A target transverse speed of sound among crystals of four elements

Using PET-OMat-S in UPET 0.3.1, we calculate the transverse speed of sound of 14 crystals of four elements one at a time until one comes to 3.93 km/s, within 0.08 km/s.

From earlier calculations, the volume per atom of each candidate is already known, and the table below lists these values.

| candidate | structure | volume per atom (Å³) |
|---|---|---|
| NbNiWSi6 | I4mm | 13.67 |
| Mg2Cd4Se3S3 | P3m1 | 26.97 |
| Na3LiBrCl3 | R3m | 29.10 |
| IrMoSiGe | Pmm2 | 14.30 |
| HfTaNbN3 | P3m1 | 11.18 |
| Y2MgNiAu | Cmmm | 22.09 |
| Ti2VWO8 | C2/m | 11.11 |
| CoNi2Cu4Ir | Pc | 11.86 |
| MgCd3Co2O6 | P31m | 14.56 |
| Li6Sb2Se3S3 | P1 | 22.13 |
| MnCoNi2B2 | Cm | 8.96 |
| MgZn2CdSe4 | P-42m | 25.93 |
| ZrMn2SnO6 | R3 | 12.43 |
| Ce2GaSb4As | Cmmm | 25.04 |

Within crystals of four elements, earlier results show the volumes per atom and transverse speeds of sound mostly moving in opposite directions, with a larger volume per atom usually meaning a lower transverse speed of sound. This is what guides our choice. We start with Li6Sb2Se3S3, which gives 2.27 km/s. The value is too low. Ti2VWO8 has a smaller volume per atom, namely 11.11 Å³, so it comes next, giving 3.95 km/s. With this result inside the tolerance, the search has found its crystal after two runs.